Among 10 crystals that contain gadolinium, the aim was to find one with a Fermi velocity of 3.894 ×10⁵ m/s within 0.060 ×10⁵ m/s. The Fermi velocity was calculated for one candidate at a time with PBEsol in the unnamed code.

Earlier calculations had given the volume per atom of every candidate. These values are collected in the following table.

```
candidate	volume per atom (Å³)
Gd2C (R-3m)	22.664
GdYGe2 (Amm2)	22.328
ThGd (CsCl type)	30.327
GdS (rock salt)	21.065
GdIr3 (Cu3Au type)	16.188
LiGd (CsCl type)	25.146
GdCu (CsCl type)	20.418
GdCd (CsCl type)	25.573
GdPt3 (Cu3Au type)	16.986
GdAg (CsCl type)	23.515
```

Earlier results for crystals that contain gadolinium had shown a tendency for those with a larger volume per atom to have a lower Fermi velocity, and the search made use of this.

The first candidate was GdCu, for which the Fermi velocity came out as 4.433 ×10⁵ m/s. As the last result was too high, the search moved to a larger volume per atom and took GdAg (23.515 Å³), giving 3.883 ×10⁵ m/s. This value agreed with the target of 3.894 ×10⁵ m/s within the tolerance, and the crystal was taken as the one sought.